# Matching a target shear modulus among crystals that contain hafnium

Which of 12 crystals that contain hafnium has a shear modulus of 88.5 GPa, within 3.0 GPa? The shear modulus is calculated with MACE-MPA-0+D3(BJ) in MACE, one candidate at a time.

From previous calculations, the mean nearest-neighbour distance of every candidate is known. The table lists them.

```
candidate,mean nearest-neighbour distance (Å)
SrCaHf2O6 (Cmmm),2.17
ZrHf2TiS8 (C2/m),2.49
Ba4Hf2TiSnO12 (I4/mmm),2.21
HfSn2Se6 (C2/m),2.70
HfTi2SnO8 (Imm2),1.98
HfPtSe3S (Pm),2.50
Zr3Hf3Si2O16 (F222),1.90
CaHfAl2O6 (P4/mmm),1.97
Ba4Zr3HfO12 (Im-3m),2.28
ZrHfTi2Se8 (Pm),2.62
MgSc4HfIn2O12 (C2),2.01
Hf2TiSe3S3 (P3m1),2.54
```

Earlier results for crystals that contain hafnium show that those with a larger mean nearest-neighbour distance mostly have a lower shear modulus, which helps guide the choice. The first candidate is Hf2TiSe3S3, with a shear modulus of 24.0 GPa. Below target. Next is MgSc4HfIn2O12, chosen for its smaller mean nearest-neighbour distance (2.01 Å), and it gives 23.7 GPa. Here the rule of thumb fails: MgSc4HfIn2O12 lands further from the target. Mean nearest-neighbour distance is clearly only part of the picture. The search continues. Since the value falls short, we turn to Zr3Hf3Si2O16, with a smaller mean nearest-neighbour distance of 1.90 Å. The result is 89.0 GPa. That is a match, which ends the search after three runs.